Task: find the share of P replaced by As at which the volume per atom of InP (zinc blende) reaches 25.2 Å³, within 0.1 Å³. We answer this with LDA calculations in VASP. You can run the calculation at 0, 25, 50, 75 and 100 %, but at no other setting.

First we calculate at 50 %. This gives 26.1 Å³.
Too high. With only one run, the direction is unknown. So we try 100 % next and get 27.5 Å³.
A linear estimate from the last two runs gives about 18 %. The nearest setting available is 25 %. There we get 25.4 Å³.
We keep going in the same direction. At 0 % we get 24.8 Å³.
No setting meets the tolerance. The neighbouring settings 0 % and 25 % give results on either side of 25.2 Å³. The better of the two is 25 %, at 25.4 Å³. Linear interpolation puts the target near 17 %.

The following table gives each run from the steps above, in the order they were made.

| share replaced (%) | volume per atom (Å³) |
|---|---|
| 50 | 26.1 |
| 100 | 27.5 |
| 25 | 25.4 |
| 0 | 24.8 |